We want the pressure at which TaVS5 (I4mm) has a mean nearest-neighbour distance of 2.1900 Å. A deviation of up to 0.0030 Å is acceptable. The calculations use PBEsol in Quantum ESPRESSO. Runs are possible only at the settings 0, 1.5, 3, 4.5 and 6 GPa.

Step 1: run at 0 GPa. The value is 2.2097 Å. Physics helps here: pressure usually brings the atoms closer together. The current value is too high. So we move to 3 GPa. Its result is 2.1744 Å. The linear estimate is 1.7 GPa. Of the available settings, 1.5 GPa is nearest. It yields 2.1911 Å. This lies within the tolerance, so we are done.